### Screening crystals that contain iron for a prescribed volume per atom

We search 15 crystals that contain iron for a volume per atom of 17.39 Å³ within 0.30 Å³. The volume per atom of each candidate is calculated separately with PBE in VASP.

For all candidates, the mean atomic mass is known in advance, as listed below.

```
candidate             mean atomic mass (u)
Fe3NiAs2 (Pmc2_1)                    62.68
Ta2FeRu (P4/mmm)                    129.70
YFe4Ge2Sn4 (I-42m)                   84.76
MnFeCo6 (P4/mmm)                     58.05
HoV4FeSn7 (Imm2)                     96.58
Dy4Zn4FeGe6 (Cmc2_1)                 93.54
MnIn2FeO6 (P-6m2)                    43.64
Ca3Fe4Ge4 (I-42m)                    57.65
Mn2FeAs3 (Pm)                        65.08
Fe2Ni3 (C2/m)                        57.55
ScMn3Fe3Sn6 (P6mm)                   83.81
Li4Fe3Ge (R32)                       33.49
Sr3Fe8B6 (Fmmm)                      45.56
NdMg12Fe12Ag4 (R3m)                  53.02
RbCaFe4As4 (P4/mmm)                  64.86
```

Among crystals that contain iron, a higher mean atomic mass mostly goes with a larger volume per atom. This is known from earlier results. We use it to choose the next candidate. The first candidate is Dy4Zn4FeGe6, with a volume per atom of 19.92 Å³. The result is above the target. A lower mean atomic mass is chosen next: Mn2FeAs3, with 65.08 u, which gives 14.03 Å³. A linear estimate from the last two results places the target near a mean atomic mass of 81.32 u. The closest remaining candidate is ScMn3Fe3Sn6, at 83.81 u, which gives 17.37 Å³. This crystal meets the target within the tolerance. The search is complete.